**Tuning the mean nearest-neighbour distance of ZrHfMo4 (F-43m) by strain along [001] under uniaxial stress**

The study seeks the strain along [001] under uniaxial stress at which ZrHfMo4 (F-43m) has a mean nearest-neighbour distance of 2.8141 Å, within 0.0010 Å. We run CHGNet 0.3.0 in the chgnet package to find it. Runs are available at -3, -2, -1 and 0 % and at no other setting.

A first calculation at 0 % gives 2.8306 Å. It is known that stretching a crystal usually moves its atoms apart. As the present result is too high, the search continues with -2 % and finds 2.8114 Å. Because -2 % and 0 % give values on either side of the target, we calculate at -1 %, between them. It gives 2.8185 Å. Settings -2 % and -1 % are neighbours, and their results enclose the target of 2.8141 Å. Neither result lies within the tolerance, so the search stops without a match. The nearest result belongs to -2 % (2.8114 Å), and a straight line between the two reaches 2.8141 Å at roughly -1.6 %.

The table below lists every run described above, in the order we carry them out.

\begin{tabular}{lr}
\hline
strain (\%) & mean nearest-neighbour distance (Å) \\
\hline
0 & 2.8306 \\
-2 & 2.8114 \\
-1 & 2.8185 \\
\hline
\end{tabular}